## Searching crystals of four elements for a wanted minimum direct gap

The aim is to find, among 16 crystals of four elements, one with a minimum direct gap of 1.717 eV, within 0.060 eV. We calculate the minimum direct gap for one candidate at a time with PBE+D3(BJ) in CP2K 2026.2. For the structures, we relied on a prior relaxation with PBE.

For each candidate, the mean atomic mass is already available:

| candidate | mean atomic mass (u) |
|---|---|
| Na2Ag2TeO (Cmm2) | 67.55 |
| AlGaSbP (Cm) | 62.36 |
| Cd8Te3SeS4 (P3m1) | 93.08 |
| MgZn2CdTe4 (Cm) | 97.23 |
| AlGa3Sb2P2 (Pmm2) | 67.70 |
| Al8GaInAs10 (Cm) | 57.48 |
| AlGaInAs3 (Imm2) | 72.72 |
| ZnGa4CdO8 (C2/m) | 41.76 |
| Zn5Te2Se2S (R3m) | 77.21 |
| AlGaSbAs (Cm) | 73.35 |
| Al2Ga6P7N (Pm) | 43.95 |
| Cu3TeS3Cl (R3m) | 56.23 |
| Ga2In3AsP4 (R3m) | 68.27 |
| Cs2Zn3SeN2 (P6/mmm) | 71.12 |
| Ca2MgZn3O6 (R3) | 33.05 |
| AlGaCu2Te4 (I-4) | 91.77 |

The choice is guided by earlier results for crystals of four elements, where the minimum direct gap is mostly smaller when the mean atomic mass is higher. The search begins with Zn5Te2Se2S, at 0.355 eV. The result is below the target, so the next candidate should have a lower mean atomic mass. Ca2MgZn3O6, with 33.05 u, comes out at 1.718 eV. So this is the crystal we were looking for.